### Finding the strain along [001] under uniaxial stress that sets the density of Zr2Hf3C5 (C2/m)

Which strain along [001] under uniaxial stress gives Zr2Hf3C5 (C2/m) a density of 10.040 g/cm³, within 0.009 g/cm³? Runs with PBE in VASP are used to find it. Runs are available only at -1.6, -0.8, 0, +0.8 and +1.6 %.

At 0 %, the first run gives 10.132 g/cm³.

So far the result is too high. Because stretching a crystal usually lowers its density, the search moved to +0.8 %. That run gave 10.086 g/cm³.

A linear estimate from the last two runs puts the target near +1.60 %. The closest setting is +1.6 %, which gives 10.039 g/cm³.

The target of 10.040 g/cm³ is reached within the tolerance. The search ends here after three runs.

The following table gives every run from the text above. The rows follow the order of the runs.

| strain (%) | density (g/cm³) |
|---|---|
| 0 | 10.132 |
| 0.8 | 10.086 |
| 1.6 | 10.039 |